Question: at which number of layers does the band gap of WSeS (P-3m1) reach 0.74 eV, within 0.02 eV? Calculations with LDA in GPAW are used to answer it. The structures used here come from a prior relaxation with PBE+D3(BJ). Runs are possible only at the following settings: 1, 2, 3 and 4 layers.

The first run, at 3 layers, gives 0.81 eV. The value is too high. With a single run the direction is unknown, so a second run follows at 2 layers, giving 1.33 eV. The direction was wrong. A run at 4 layers, on the opposite side, gives 0.75 eV. This is within the tolerance of the target, and the search stops after three runs.